# Screening crystals of space group Pm-3m that contain oxygen by mean nearest-neighbour distance

The question is which of 15 crystals of space group Pm-3m that contain oxygen reaches a mean nearest-neighbour distance of 2.5096 Å, to within 0.0300 Å. Each candidate is calculated separately with PBEsol, using VASP 6.6.1.

We already know the mean atomic mass of each candidate. These values are listed here.

| candidate | mean atomic mass (u) |
|---|---|
| Ba4SeO3 | 84.5 |
| Zn3CuO4 | 40.5 |
| Ca3CdO4 | 37.1 |
| CaZn3O4 | 37.5 |
| Li8SO3 | 11.3 |
| Sr4SeO3 | 59.7 |
| MgFe3O4 | 32.0 |
| Ce3HfO8 | 60.6 |
| Ba3SnO | 109.3 |
| Mg3CuO4 | 25.1 |
| K3IO | 52.0 |
| Sr4Te3O | 93.7 |
| ZnSn3O4 | 60.7 |
| Ba3CdO4 | 73.5 |
| Ca3VO4 | 29.4 |

Earlier results for crystals of space group Pm-3m that contain oxygen show that those with a higher mean atomic mass mostly have a larger mean nearest-neighbour distance. This rule guides the choice of the next candidate. First, Ce3HfO8 is calculated. The result is a mean nearest-neighbour distance of 2.2485 Å. Too low. Following the rule of thumb, we pick Ba4SeO3, with a higher mean atomic mass of 84.5 u. The result is 2.9320 Å. Linear estimate: a mean atomic mass of about 69.7 u. Nearest candidate left: Ba3CdO4, with 73.5 u. Result: 2.6681 Å. Linear estimate from the last two results: mean atomic mass about 66.9 u. The nearest remaining candidate, ZnSn3O4 at 60.7 u, gives 2.4473 Å. The search stops after four runs without a result. According to the results so far and the guiding rule, the mean atomic mass of the wanted crystal should lie between 60.7 u and 73.5 u. No candidate left untried lies within this interval. The closest value came from ZnSn3O4: 2.4473 Å.